On the biaxial strain in the (0001) plane required for a prescribed minimum direct gap of CdBr2 (R-3m)

The question addressed here is at which biaxial strain in the (0001) plane the minimum direct gap of CdBr2 (R-3m) reaches 2.582 eV, within 0.020 eV. It is answered by rev-vdW-DF2 calculations in VASP 6.6.1. Runs can be performed at -1.2, 0, +1.2 and +2.4 % and at no other settings.

Starting at 0 %, the calculation returns 2.732 eV.

As the result is too high and its dependence on the setting is not yet known, a second run follows at -1.2 %, which yields 2.771 eV.

Since the last step went the wrong way, the setting is moved to the opposite side, to +1.2 %, where the value is 2.589 eV.

With this result inside the tolerance, the search ends.